Picking a crystal by elastic constant C11 among crystals of space group Pm-3

Task: among 14 crystals of space group Pm-3, find one with an elastic constant C11 of 498 GPa, within 10 GPa. Each candidate is calculated separately with PET-OMAD-S in UPET. From earlier calculations, the mean nearest-neighbour distance is already known for each candidate:

| candidate | mean nearest-neighbour distance (Å) |
|---|---|
| GaMo6Bi | 2.521 |
| TaW7 | 2.599 |
| Nb6AlP | 2.588 |
| Ta6SnPb | 2.700 |
| PtMo6Si | 2.470 |
| GaMo6P | 2.488 |
| Mo6SnPb | 2.592 |
| Nb6SnPb | 2.691 |
| InMo6As | 2.525 |
| GaMo6As | 2.525 |
| Mo6SnAs | 2.532 |
| AlPtW6 | 2.528 |
| Nb6AlAs | 2.633 |
| GaMo6Sb | 2.531 |

Among crystals of space group Pm-3, earlier results show that a larger mean nearest-neighbour distance mostly goes with a lower elastic constant C11. We use this to choose the next candidate.

As a first candidate, Mo6SnAs gives 437 GPa.

Too low. A smaller mean nearest-neighbour distance is needed, so PtMo6Si (2.470 Å) is next, giving 494 GPa.

Here the search ends, since this is the crystal we wanted.